The aim is to identify the pressure for which Cs4I3Br (Im-3m) exhibits a band gap of 4.06 eV within 0.05 eV. The calculations employ PBE as implemented in CP2K. Calculations could be carried out only at 0, 1.5, 3 and 6 GPa.

A first calculation is made at 0 GPa, giving 3.73 eV. A result that is too low at the outermost setting leaves only one direction open. The subsequent run therefore used 1.5 GPa, for which the value was 4.06 eV. This falls within the tolerance, and the search is accordingly concluded.